# Crystals that contain germanium: search for a set band gap

This search looked for a crystal among 8 crystals that contain germanium whose band gap came to 5.20 eV within 0.20 eV, calculating each candidate in turn with DD-r2SCANH in the unnamed code. Before these calculations, all structures had been relaxed using HSE06.

The mean atomic mass was already known for every candidate, as listed below.

```
candidate    structure  mean atomic mass (u)
GeO2              Pbcn                    35
Cd2Ge2AsP3          C2                    67
Hf4PdPt3Ge4      P-43m                   141
InAgGeSe4          I-4                    87
Zr4PdPt3Ge4      P-43m                   112
ZnGeS3             R-3                    47
ZnGeO3             R-3                    37
Ti4PdPt3Ge4      P-43m                    98
```

In earlier results for crystals that contain germanium, those with a higher mean atomic mass had mostly shown a smaller band gap. The candidates were selected on this basis. First, InAgGeSe4 was calculated, giving 2.14 eV. Since the value was below the target, the search moved to a lower mean atomic mass with GeO2, at 35 u, which gave 5.26 eV. With this result, the crystal that had been sought was found after two runs.